Among 8 crystals of three elements, the search looks for a minimum direct gap of 8.9 eV, within 0.2 eV. Each candidate is calculated in turn with r2SCANh in VASP. Structures were relaxed beforehand with r2SCAN. Each candidate's mean atomic mass is known beforehand, as listed below.

```
candidate  structure  mean atomic mass (u)
Pb4Se3S        P-6m2                   137
BeSO4            I-4                    18
Ti3GeO8         Pmmm                    29
MgCdTe2        P-4m2                    98
SrCa2As2       P-3m1                    64
VCu3O4         I-42m                    38
BeSeO4           I-4                    25
BeTeO4           I-4                    33
```

Among crystals of three elements, a higher mean atomic mass has mostly gone with a smaller minimum direct gap in earlier results, and the choice follows this.

MgCdTe2 is run first and yields 2.5 eV.

Too low, so next is BeSO4, with its lower mean atomic mass (18 u). It comes out at 9.0 eV.

With this result the search is complete: this crystal meets 8.9 eV.